Using VASP and PBEsol, a series of runs was performed on CdTe (wurtzite) to locate the thickness of a film with (11-20) faces at which its electron affinity equals 3.625 eV within 0.030 eV. Runs can be carried out at 4.6, 6.9, 9.2 and 11.5 Å and at no other settings.

The search begins at 9.2 Å, where the result is 3.759 eV. This is above the target. Since a single run does not show which direction to take, a second run is made at 4.6 Å, giving 3.284 eV.

Since the target falls between the values found at 4.6 Å and 9.2 Å, 6.9 Å is chosen next. The result is 3.635 eV. As this lies within the tolerance around the target value, 3.625 eV, the search stops here after three runs.